**Adjusting thickness of a film with (11-20) faces to set the ionisation energy of GaInP2 (P3m1)**

For GaInP2 (P3m1), the thickness of a film with (11-20) faces giving an ionisation energy of 5.557 eV, within 0.020 eV, was sought. The runs used PBEsol in the unnamed code. Runs were available for 4, 6, 8 and 10 Å, and only for these.

The run at 10 Å came first and yielded 5.310 eV. The first run used a setting at one end of the range and gave a value that was too low. The search therefore moved to the only side left and tried 8 Å, which gave 5.443 eV.

Since the last step had not gone far enough, the search continued to 6 Å. The result was 5.547 eV. The result lay within the tolerance of the target, so no further runs were made.